For AlGa3O6 (Cm) I look for the biaxial strain in the (001) plane that brings the density to 5.43 g/cm³, give or take 0.01 g/cm³, using PBEsol in VASP 6.6.1. Runs are possible at -1.5, -1, -0.5 and 0 % only, so I have to work with those points.

The first setting I try is 0 %. Result: 5.39 g/cm³. The value so far is too low. Since stretching a crystal usually lowers its density, I moved to -1 %, which gives 5.46 g/cm³. A straight line through the last two runs reaches the target at about -0.57 %. The nearest available setting is -0.5 %, which gives 5.43 g/cm³. Close enough to 5.43 g/cm³. I stop the search after three runs.